### Crystals of space group P4/mmm: search for a crystal with the required maximum zone-centre phonon frequency without LO shift

Calculations with MACE-MPA-0 in MACE were run one candidate at a time to find which of 8 crystals of space group P4/mmm gives a maximum zone-centre phonon frequency without LO shift of 545.6 cm⁻¹ within 10.0 cm⁻¹.

The mean nearest-neighbour distance of each candidate was already known from earlier calculations and is listed below.

```
candidate  mean nearest-neighbour distance (Å)
Ni6PbSb                                 2.6285
TiTaSn2O6                               2.1449
Ca2NbBiO6                               2.2298
Ta3Co2Cu                                2.6814
TiCoGe2                                 2.5714
FeCo2Ni                                 2.5051
Fe5Co2Pd3                               2.5574
FePd6Pt                                 2.7344
```

For crystals of space group P4/mmm, earlier results indicated that the maximum zone-centre phonon frequency without LO shift was mostly lower where the mean nearest-neighbour distance was larger. The search made use of this.

1. A first calculation for FeCo2Ni returned 239.2 cm⁻¹.
2. The value was below the target. TiTaSn2O6 followed, with a smaller mean nearest-neighbour distance of 2.1449 Å, and yielded 545.6 cm⁻¹.

This crystal fulfilled the target, 545.6 cm⁻¹, and the search ended after two runs.